**Strain along [010] under uniaxial stress required for a target mean nearest-neighbour distance in Ba3Ti2SnO9 (Pmm2)**

Calculations with PBEsol, carried out in VASP, were used to determine the strain along [010] under uniaxial stress at which the mean nearest-neighbour distance of Ba3Ti2SnO9 (Pmm2) equals 2.1232 Å within 0.0006 Å. The search is restricted to the computed settings, namely 0, +1.5, +3 and +4.5 %.

The search begins at 0 %, where the result is 2.1131 Å.

As stretching a crystal usually moves its atoms apart, and the value obtained so far was too low, the search continued with +3 %. The result was 2.1232 Å.

This is within the tolerance, and the search ends here.